Question: which of 12 crystals of space group R3m reaches a volume per atom of 24.3 Å³, within 0.7 Å³? I compute candidates one by one using PET-MAD-S 1.6 in UPET. The mean atomic mass is already known for each candidate, as listed below.

| candidate | mean atomic mass (u) |
|---|---|
| Al2BiAs | 84 |
| NbAlC | 44 |
| ZnPbSe2 | 108 |
| TiSiC2 | 25 |
| V6Bi3Sb | 105 |
| Mg3ZnTe3Se | 75 |
| AgTeCN | 65 |
| Cu3AsSe3S | 67 |
| B2PN | 17 |
| GeSb2Te3Se | 111 |
| Al2GaIn2As5 | 73 |
| MgZn4Se2S3 | 54 |

Guide for the choice: in earlier results for crystals of space group R3m, crystals with a higher mean atomic mass have mostly had a larger volume per atom.

1. The search begins with Mg3ZnTe3Se, with a volume per atom of 30.5 Å³.
2. That is too high, so I turn to a crystal with a lower mean atomic mass: MgZn4Se2S3, at 54 u. It gives 21.5 Å³.
3. Fitting a straight line to the last two results gives a mean atomic mass of about 61 u. The nearest candidate left is AgTeCN, at 65 u, which gives 29.5 Å³.

The search closes without a hit. Aiming at 24.3 Å³, I expected the wanted mean atomic mass to fall between 54 u and 65 u, following the results so far and the search rule. No candidate left untried falls in that range. My closest result was 21.5 Å³, for MgZn4Se2S3.